Aim: to find the biaxial strain in the (0001) plane at which the minimum direct gap of BN (wurtzite) reaches 8.245 eV, within 0.020 eV. Method: LDA calculations in ABINIT 10.8.3. The crystal structures had been relaxed beforehand with PBE. Only the settings -0.75, 0, +0.75 and +1.5 % are available for the calculations.

Starting at +1.5 %, the calculation yields 7.932 eV. Since the result at the extreme setting was already too low, the search continues on the one remaining side with 0 %, which gives 8.171 eV. On a linear estimate the target lies at about −0.46 %. Of the settings available, −0.75 % is nearest. It gives 8.234 eV. The result agrees with the target of 8.245 eV to within the tolerance, so the search is complete after three runs.